The aim here is to find the biaxial strain in the (0001) plane at which Ge (P6_3/mmc) has a volume per atom of 24.0 Å³, within 0.1 Å³. The calculations use PBE in CP2K. Runs exist for -0.75, 0, +0.75 and +1.5 % and for no other settings.

The first run, at +0.75 %, gives 24.3 Å³.

So far the result is too high. We know that stretching a crystal usually gives it more volume, so the search moves to 0 %. That run gives 24.0 Å³. The run at 0 % gives 24.0 Å³, close enough to 24.0 Å³. That took two runs in total.